The aim is to find the biaxial strain in the (010) plane at which the effective electron mass of ZrHf2TiO8 (Cm) reaches 0.95 mₑ, to within 0.01 mₑ. The effective electron mass is calculated with PBE in CP2K. Before these calculations, the crystal structures were relaxed with r2SCAN. Calculations are available only at the following settings: -3, -2, -1 and 0 %.

Starting at -1 %, the result is 1.00 mₑ. This is too high, and one run does not show which way to move, so a second run is made at 0 %. It gives 1.07 mₑ. On a straight line through the two latest runs, the target falls at about -1.7 %. At -2 %, the nearest setting, the value is 0.95 mₑ. This value is acceptable, being within the tolerance, and the search concludes with three runs in all.